# Matching a target ionisation energy within films that contain germanium

Which of 10 films that contain germanium reaches an ionisation energy of 7.390 eV? A deviation of up to 0.100 eV is accepted. The candidates are calculated one after the other, using PBE0@PBE in GPAW. Before these calculations, all structures were relaxed with LDA. The band gap of each candidate is known from earlier calculations. The values are listed below.

```
candidate      crystal structure                    film  band gap (eV)
Ge3N4(0001)               P6_3/m                   4.6 Å          2.349
Ge3S2O4(101)                   –   7 Å, S at the surface          2.628
GeO2(101)                      –   7 Å, O at the surface          3.548
Si2GeN4(010)              P2_1/m                   5.9 Å          3.730
SiGeO4(100)              P-42_1m                   8.5 Å          5.833
ZnGeAs2(110)               I-42d                   7.9 Å          1.591
Si3Ge(11-20)                P3m1         3.8 Å, H-capped          4.376
HfGeO4(100)                 Cmmm                   9.7 Å          3.303
Ge3Se2O4(101)                  –  7 Å, Se at the surface          2.009
GeSe2(010)                  Fdd2                   9.7 Å          3.106
```

Among films that contain germanium, a larger band gap mostly goes with a higher ionisation energy. Earlier results show this. The search uses it as a guide.

Ge3Se2O4(101) is calculated first. It gives 6.042 eV.

The last result is too low. A crystal with a larger band gap is next. This is GeSe2(010), with a band gap of 3.106 eV. It gives 6.848 eV.

A linear estimate from the last two results gives a band gap of about 3.844 eV. The closest remaining candidate is Si2GeN4(010), with 3.730 eV. Its result is 7.380 eV.

The tolerance is met. This crystal is the result of the search.